Target elastic constant C33: a search among crystals of space group P4/mmm

Which of these 9 crystals of space group P4/mmm has an elastic constant C33 of 384 GPa, to within 20 GPa? We find out by calculating candidates one after another with PET-MAD-S 1.6 in UPET.

Earlier calculations give the following volume per atom for each candidate.

```json
[
  {"candidate": "TaNbN2", "volume per atom (Å³)": 10.697},
  {"candidate": "K2CaIN", "volume per atom (Å³)": 30.241},
  {"candidate": "LaYP2", "volume per atom (Å³)": 25.407},
  {"candidate": "TiAl2Cu", "volume per atom (Å³)": 14.377},
  {"candidate": "Cs4WSnCl12", "volume per atom (Å³)": 30.788},
  {"candidate": "TaVCN", "volume per atom (Å³)": 9.979},
  {"candidate": "InTlBi2", "volume per atom (Å³)": 30.959},
  {"candidate": "HgPbS2", "volume per atom (Å³)": 24.081},
  {"candidate": "ZrNbN2", "volume per atom (Å³)": 11.494}
]
```

Among crystals of space group P4/mmm, those with a larger volume per atom mostly have a lower elastic constant C33, judging by earlier results. That shapes which candidate we try.

First up is TaVCN, with an elastic constant C33 of 614 GPa.

The result is above target, so a larger volume per atom is called for. TiAl2Cu has 14.377 Å³ and comes out at 163 GPa.

Linear estimate from the last two results: a volume per atom of about 12.222 Å³. Among the candidates left, ZrNbN2 is closest (11.494 Å³) and gives 496 GPa.

Closing note on this search. The results so far, read together with the guiding rule, put the volume per atom of the wanted crystal between 11.494 Å³ and 14.377 Å³. Among the candidates not yet tried, none has a volume per atom in that range. Nearest so far: 496 GPa, for ZrNbN2.